**Volume per atom of In2S3 (R-3c) as a function of biaxial strain in the (11-20) plane**

At which biaxial strain in the (11-20) plane does the volume per atom of In2S3 (R-3c) come to 22.54 Å³, within 0.05 Å³? Runs with PET-OMat-S in UPET 0.3.1 were made to find out. Runs were possible only at the following settings: -1.5, 0, +1.5 and +3 %.

The search began at 0 %, which gave 22.93 Å³. With the value so far too high, the search moved to the side indicated by the physics, because stretching a crystal usually gives it more volume. The run at −1.5 % gave 22.57 Å³. This was within the tolerance, and the search ended after two runs.